We look for the pressure that brings the volume per atom of TaWAs2Cl2 (P-6m2) to 16.7 Å³, allowing a deviation of 0.1 Å³. Each run uses PBE+D3(BJ) in VASP. Calculations can only be carried out at the following settings: 0, 2, 4, 6 and 8 GPa.

A first run is made at 2 GPa, and it gives 17.8 Å³. It is known that pressure lowers the volume per atom. Since the value so far is too high, this points the search toward 6 GPa, and that setting gives 17.0 Å³. The linear estimate from the last two runs is about 7.5 GPa. The closest setting we can use is 8 GPa, and there the result is 16.7 Å³. The search is therefore complete after three runs, with the result within the tolerance.